For Ni2SiGe (Pmc2_1), the aim is to find the biaxial strain in the (001) plane at which the density comes to 7.211 g/cm³, within 0.020 g/cm³, using PBEsol calculations in GPAW 26.7.0. Within this work, runs are possible at -1.2, 0, +1.2 and +2.4 % and at no other settings.

At +2.4 %, the first run yields 7.052 g/cm³. It is known that stretching a crystal usually lowers its density. With the present value too low, the next run therefore uses 0 %, which yields 7.245 g/cm³.

Choosing +1.2 %, which lies between 0 % and +2.4 %, where the target is bracketed, gives 7.148 g/cm³. The search ends without a match. Between 0 % and +1.2 %, which are neighbours among the available settings, the result passes the target of 7.211 g/cm³, yet both values stay outside the tolerance. Of the two, 0 % comes closest, at 7.245 g/cm³, and linear interpolation places the target near +0.4 %.